For Ge2SiN4 (spinel), we look for the biaxial strain in the (001) plane at which the band gap equals 2.84 eV within 0.01 eV. Each run uses HSE06@PBE in GPAW. The crystal structures used here come from an earlier relaxation with PBEsol. Our calculations admit no settings other than -2.25, -1.5, -0.75 and 0 %.

At -2.25 %, the starting point, the calculation yields 2.78 eV. With the first run at the outermost setting and its value too low, all remaining settings lie on a single side. The calculation therefore continues with -0.75 %, which yields 2.89 eV. A linear estimate from the last two runs places the target near -1.43 %. We run at -1.5 %, the closest available setting, and obtain 2.84 eV. This lies within the tolerance, and the search ends after three runs.